Finding the share of Hg replaced by Zn that gives HgTe (zinc blende) the wanted volume per atom

I looked for the share of Hg replaced by Zn at which HgTe (zinc blende) has a volume per atom of 30.20 Å³, within 0.30 Å³. The runs used PBEsol in GPAW 26.7.0. The calculations can only be done at 0, 25, 50, 75 and 100 %, so those are the values to pick from.

The first run, at 0 %, gave 34.48 Å³.

The first run used a setting at one end of the range, and its value was too high. So only settings on one side are left. Next I tried 25 %. It gives 32.68 Å³.

A linear estimate from the last two runs puts the target near 59 %. I used 50 %, the closest setting available. The result was 30.93 Å³.

That went the right way, but not far enough. Next was 75 %, further on. It gave 29.30 Å³.

I could not reach 30.20 Å³. The neighbouring settings 50 % and 75 % bracket it, but both results are outside the tolerance. 50 % is closest, with 30.93 Å³. A straight line between them crosses the target near 61 %.